Setting the lattice parameter a of SiSn6C5 (Cm) by adjustment of pressure

This memo describes a search for the pressure at which SiSn6C5 (Cm) has a lattice parameter a of 13.4752 Å, with a tolerance of 0.0400 Å. The calculations use PBEsol in the unnamed plane-wave code. Calculations are available only at the following settings: 0, 2, 4 and 6 GPa.

The starting point is 0 GPa. The result there is 14.4676 Å.

With the result too high, the next setting is chosen on the side indicated by physics: pressure usually shortens the lattice parameters. The run at 4 GPa returns 13.5831 Å.

The previous step moved toward the target without reaching it. A run further on, at 6 GPa, yields 13.4925 Å.

The result agrees with the target of 13.4752 Å within the tolerance, so no further runs are needed.

All runs discussed in the preceding text are summarized in the table below, in order of execution.

```
pressure (GPa)    a (Å)
0               14.4676
4               13.5831
6               13.4925
```